At which biaxial strain in the (001) plane does W2Se3S (Pmn2_1) attain an effective hole mass of 0.92 mₑ, to within 0.01 mₑ? This was determined from LDA calculations performed with GPAW with local orbitals. Prior to these calculations, the geometries were relaxed with PBE+D3(BJ). Calculations are available only at the following settings: -2.25, -1.5, -0.75 and 0 %.

The first run, at −0.75 %, gives 0.82 mₑ.

This lies below the target. A second run at −1.5 %, needed to determine the direction of change, yields 0.87 mₑ.

From a linear estimate based on the last two runs, the target should be reached near −2.25 %. The run at −2.25 %, the nearest available setting, gives 0.92 mₑ.

The result is within the tolerance, so no further runs were required.